### Looking through crystals that contain phosphorus for the required maximum zone-centre phonon frequency without LO shift

The question is which of 10 crystals that contain phosphorus has a maximum zone-centre phonon frequency without LO shift of 226.5 cm⁻¹, within 20.0 cm⁻¹. I answer it by calculating the candidates one after another with MACE-MPA-0 in MACE.

Before choosing, I collected the volume per atom of each candidate from earlier calculations, as shown in the following table.

```
candidate          volume per atom (Å³)
VMnP2 (P-3m1)                      12.7
Ba2TlPCl2 (P-6m2)                  36.1
LaCuPO (R-3m)                      17.5
GaIn4As4P (I-4m2)                  27.9
Al3PN2 (P3m1)                      13.5
Al5As2P2N (R3m)                    19.6
Al2Ga3AsP4 (Cm)                    21.3
AlIn4As2P3 (Cm)                    26.4
CoP2O6 (P4_2/mnm)                   8.6
In2W2PC (Amm2)                     16.8
```

Earlier results for crystals that contain phosphorus show that those with a larger volume per atom mostly have a lower maximum zone-centre phonon frequency without LO shift, and I used this to guide my choice.

First I calculated In2W2PC, and the maximum zone-centre phonon frequency without LO shift is 380.7 cm⁻¹. The value is above the target. I therefore chose Al2Ga3AsP4, with its larger volume per atom of 21.3 Å³, and got 418.8 cm⁻¹. For Al2Ga3AsP4 the value moved the wrong way, contrary to what the rule of thumb suggests. So the volume per atom does not decide everything, and I carry on. Since the result is too high, I moved to GaIn4As4P, whose volume per atom is larger at 27.9 Å³. The result is 304.5 cm⁻¹. Above target, so the next candidate is Ba2TlPCl2, with a larger volume per atom of 36.1 Å³. It gives 235.9 cm⁻¹. This is the crystal I was looking for, so the search ends after four runs.